Search over 14 crystals that contain silicon for a mean nearest-neighbour distance of 2.7173 Å within 0.0300 Å. Method: LDA in GPAW, one candidate per run. The mean atomic mass, already known, is listed for each candidate:

```
candidate   structure  mean atomic mass (u)
BaSi2          P4_332                  64.5
SiGeSn2         P-4m2                  84.5
Si2Sn           I-4m2                  58.3
Si5C3           P-4m2                  22.1
Si5Ge3           Amm2                  44.8
ZnCu2SiSe4      I-42m                  67.1
TiSi2O6          C222                  22.2
IrSi        CsCl type                 110.2
HfSiGe2         P-4m2                  88.0
Si6SnC            R3m                  37.4
HfTi3Si4         Pmmm                  54.3
CdSiN2          P-6m2                  42.1
HfSiTe         P4/nmm                 111.4
GaSiGe2            P2                  60.8
```

Among crystals that contain silicon, a higher mean atomic mass has mostly gone with a larger mean nearest-neighbour distance in earlier results, and the choice follows this.

HfTi3Si4 comes first and yields 2.6028 Å. The result is too low. BaSi2, with the higher mean atomic mass of 64.5 u, follows and gives 2.7202 Å. BaSi2 gives 2.7202 Å and meets the target. Total: two runs.